# Tuning the in-plane stress of Ta2O5 (Pmmn) by biaxial strain in the (100) plane

For Ta2O5 (Pmmn), the biaxial strain in the (100) plane that gives an in-plane stress of −6.747 GPa, within 1.000 GPa, is sought with PET-MAD-S 1.6 calculations in UPET. Only the settings -2, -1, +1 and +2 % are available for runs.

The search starts at −2 % and gets −9.376 GPa.
Because more stretching needs more tensile stress, a value that is too low points to −1 %. That setting gives −4.089 GPa.
No available setting hits −6.747 GPa. The results for the neighbours −2 % and −1 % bracket it without either falling within tolerance. The best is −2 % at −9.376 GPa. Linear interpolation estimates about −1.5 %.